Screening crystals that contain palladium by Young's modulus

The task is to find which of 11 crystals that contain palladium has a Young's modulus of 117 GPa, within 4 GPa. The Young's modulus is calculated with SevenNet-l3i5 in SevenNet, one candidate at a time.

For each candidate, the formation energy is already known from previous calculations, and the table below gathers them.

```
candidate,structure,formation energy (eV/atom)
NiPdSiGe,Pmn2_1,-0.42
Pd3PtGe4,Pm,-0.47
NiPdPt2Ge4,P2_1,-0.44
Mn2Ag3Pd3,I4mm,-0.08
NiPdGe,P6_3/mmc,-0.38
In2NiPdSn4,P-3m1,-0.21
Ni2Pd2SiGe3,Pm,-0.41
Fe2Pd3Pt3,Fmm2,-0.11
Al7Pd3,Im-3m,-0.59
Mn2CoPd,P4/mmm,-0.16
Co2Ni2Pd,R-3m,0.10
```

Among crystals that contain palladium, a higher formation energy has mostly gone together with a higher Young's modulus in earlier results, and the search makes use of this. The search starts with In2NiPdSn4. Its Young's modulus is 33 GPa. This is too low, so the next candidate should have a higher formation energy: Co2Ni2Pd, with a formation energy of 0.10 eV/atom. It gives 213 GPa. A straight line through the last two points meets the target at a formation energy of about -0.07 eV/atom. The nearest candidate left, Mn2Ag3Pd3 with -0.08 eV/atom, gives 95 GPa. The search therefore finishes without finding the crystal it was meant to find. From the values obtained and the rule behind the choice of candidates, one expects that crystal to have a formation energy in the range from -0.08 eV/atom to 0.10 eV/atom. The candidates still untried all lie outside this range. The closest value seen so far is 95 GPa, obtained for Mn2Ag3Pd3.